Search over pressure for a target volume per atom in VFeSb (half-Heusler)

The task was to find the pressure at which the volume per atom of VFeSb (half-Heusler) reached 15.55 Å³, within 0.04 Å³. This was determined with PET-MAD-S 1.6 calculations in UPET 0.3.1. No runs could be made outside the settings 0, 2, 4, 6 and 8 GPa.

The starting point was 0 GPa. The result was 15.85 Å³.
Because pressure lowers the volume per atom, and because the value so far was too high, the search continued with 4 GPa. This run gave 15.49 Å³.
The runs at 0 GPa and 4 GPa fell on either side of the target. The intermediate setting 2 GPa gave 15.67 Å³.
Although 15.55 Å³ fell between the results for 2 GPa and 4 GPa, neither was within the tolerance, and these two settings were adjacent. The closest run was 4 GPa, which gave 15.49 Å³. By linear interpolation, the target corresponded to about 3.3 GPa.